SrSiO3 (cubic perovskite): band gap as a function of biaxial strain in the (001) plane

For SrSiO3 (cubic perovskite), the biaxial strain in the (001) plane was sought at which the band gap equalled 3.124 eV to within 0.008 eV. The band gap was calculated with PBEsol using FLEUR MaX-R8.1. Before these calculations, the structures were relaxed with HSE06. No settings other than -1.5, -1, -0.5 and 0 % could be used for the runs.

The initial setting was -0.5 %, for which 3.017 eV was obtained. The value was below the target. To establish the direction of change, a second run was made at 0 %, and it gave 2.963 eV. A linear estimate from the last two runs placed the target near -1.49 %. The run was made at the closest available setting, -1.5 %, and gave 3.128 eV. This met the target of 3.124 eV within the tolerance, and no further runs were made.